We look among 15 crystals of 5 elements for an effective hole mass of 0.6 mₑ within 0.1 mₑ, calculating one candidate after another with PBEsol in VASP. Known band gaps of the candidates, from earlier calculations:

```
candidate            band gap (eV)
YSc2AlGaN5 (Cm)               0.82
SrHfSnPbO6 (P4/mmm)           2.09
LaLuYAlO6 (R3)                3.97
ScAl2GaIn2N6 (Cm)             1.60
ZnBeGe2As2P2 (C2)             0.71
Ba2BiSbCl2O4 (Amm2)           2.95
Al3GaIn2SbAs5 (Cm)            0.49
K3NaTeSeO6 (P3)               3.84
RbCdH2I3O (Cc)                2.60
Al7InSb4As2P2 (Cm)            0.65
Na2CaYCuS4 (P-42m)            1.52
HfSiGeSnO8 (Cmm2)             2.08
Ca3Ga3GeSn2H3 (R3)            0.34
Zn2Cd2TeSe2S (P2)             0.57
Al3GaAg4Te4Se4 (C2)           0.73
```

Guide: for crystals of 5 elements, earlier results show a larger effective hole mass mostly where the band gap is larger.

First: Zn2Cd2TeSe2S, giving 0.2 mₑ. The result is too low. YSc2AlGaN5, with the larger band gap of 0.82 eV, follows and gives 0.5 mₑ. This matches 0.6 mₑ within the tolerance, so this crystal is the one looked for.